Finding the share of O replaced by P that gives Al2Ga2SnO8 (C2/m) a chosen distance to the site's neighbours

For Al2Ga2SnO8 (C2/m), the task is to find the share of O replaced by P at which the distance to the site's neighbours equals 2.319 Å to within 0.009 Å. The runs below are PBE calculations done in VASP 6.6.1. Calculations are available at 0, 4.17, 6.25 and 12.5 % and at no other settings.

The first run, at 6.25 %, gives 2.343 Å. We are above the target, but one run cannot tell us the direction. A second run at 0 % gives 1.951 Å.

Between 0 % and 6.25 %, the value passes the target. So the next run is at 4.17 %, and it yields 2.320 Å. This meets the tolerance, and the search finishes.